### Selecting from crystals that contain hafnium by mean nearest-neighbour distance

Using r2SCAN+SOC in the unnamed plane-wave code, we calculate the mean nearest-neighbour distance of 15 crystals that contain hafnium one at a time until one reaches 2.85 Å, within 0.02 Å. Each candidate's mean atomic mass is known already. These values are listed below.

| candidate | structure | mean atomic mass (u) |
|---|---|---|
| Hf4CN3 | Cmmm | 96 |
| HfPbO3 | cubic perovskite | 87 |
| HfW2N3 | I4/mmm | 98 |
| Hf3Ta5N8 | Amm2 | 97 |
| HfNbN2 | Pmm2 | 75 |
| Hf2TiC3 | I4/mmm | 73 |
| HfTaSi | Fmmm | 129 |
| ZrHfCN | R3m | 74 |
| Zr3HfO8 | P4/mmm | 48 |
| HfO2 | I4/m | 70 |
| CaHfO3 | cubic perovskite | 53 |
| HfSnO4 | P-4m2 | 60 |
| HfInN2 | P4/mmm | 80 |
| HfC | rock salt | 95 |
| HfW2 | cubic Laves | 182 |

Since earlier results for crystals that contain hafnium show that a higher mean atomic mass mostly comes with a larger mean nearest-neighbour distance, we choose the next candidate with this in mind.

1. The search starts with HfTaSi, for which the result is 2.65 Å.
2. Since the result is below the target, we turn to a crystal with a higher mean atomic mass, namely HfW2 (182 u). It gives 2.84 Å.

We have therefore found the crystal in question and can stop here.